### Finding the biaxial strain in the (0001) plane at which MoS2 (R3m) reaches the wanted volume per atom

The task was to find, by calculation with PET-MAD-S 1.6+D3(BJ) in UPET 0.3.1, the biaxial strain in the (0001) plane at which MoS2 (R3m) has a volume per atom of 18.11 Å³ within 0.03 Å³. Keep in mind that we can run it at -1, -0.5, 0, +0.5 and +1 %, and at no other setting.

At 0 %, the first calculation gave 17.80 Å³.

The value so far is too low. Since stretching a crystal usually gives it more volume, the next setting belongs on the side that corrects this, so I tried +0.5 %, which gives 17.95 Å³.

A straight line through the last two runs reaches the target at about +1.03 %. The nearest setting available is +1 %, which gave 18.10 Å³.

That meets the target within the tolerance, so there was no need to go further. In all, the search used three runs.